### Crystals of four elements: search for a crystal with the required effective electron mass

The task was to find which of 17 crystals of four elements has an effective electron mass of 0.49 mₑ, within 0.02 mₑ. The effective electron mass was calculated for one candidate at a time with PBE in SIESTA.

Previously calculated band gaps of the candidates are listed below.

| candidate | band gap (eV) |
|---|---|
| NaGeNO (Pca2_1) | 2.7 |
| Cs4HfSnI12 (R-3m) | 0.4 |
| MgTi2ZnO6 (Cm) | 3.2 |
| K2CuBr2Cl (P3m1) | 1.5 |
| Hf2SiGeO8 (I-4m2) | 4.4 |
| Mg2ZnCdO4 (Amm2) | 1.5 |
| Na3CaLuSe4 (P-43m) | 2.3 |
| SiGe2SnO8 (P2) | 1.4 |
| Ba3ZrTi2O9 (Cmm2) | 2.1 |
| Hf2SiSnO8 (Immm) | 1.8 |
| Cs3K3Br2O2 (Fmmm) | 0.5 |
| LaY3Al4O12 (Im-3m) | 3.0 |
| YScIn2N4 (Cm) | 1.0 |
| HfSi2SnO8 (P2) | 2.9 |
| YAl2In3N6 (Cm) | 0.9 |
| HfSiSn2O8 (Cmmm) | 1.6 |
| Ba2SrZr3O9 (Pmm2) | 3.1 |

The choice was guided by earlier results for crystals of four elements, among which a larger band gap mostly went with a larger effective electron mass. The first candidate was HfSiSn2O8, with an effective electron mass of 0.27 mₑ. The value was below the target. Na3CaLuSe4 followed, with a larger band gap of 2.3 eV, and yielded 0.32 mₑ. Too low. The next candidate, HfSi2SnO8, had a larger band gap (2.9 eV) and gave 0.46 mₑ. A linear estimate from the last two results placed the target near a band gap of 3.0 eV. The closest remaining candidate, LaY3Al4O12 at 3.0 eV, returned 0.49 mₑ. The result met the target of 0.49 mₑ within the tolerance, so this was the crystal being sought.